For NbSeI2 (single layer), the biaxial strain in its plane required for an electron affinity of 4.42 eV within 0.02 eV is located by successive PBEsol runs in GPAW. Calculations are available only at the following settings: -2.4, -1.2, 0, +1.2 and +2.4 %.

The search starts at 0 %, giving 4.59 eV. Too high. To determine the trend, a second run is made at +1.2 %, yielding 4.51 eV. Taking the last two results as linear gives about +2.5 % for the target. The nearest available setting is +2.4 %, with 4.43 eV. As this is within tolerance of the target value, no further runs are needed.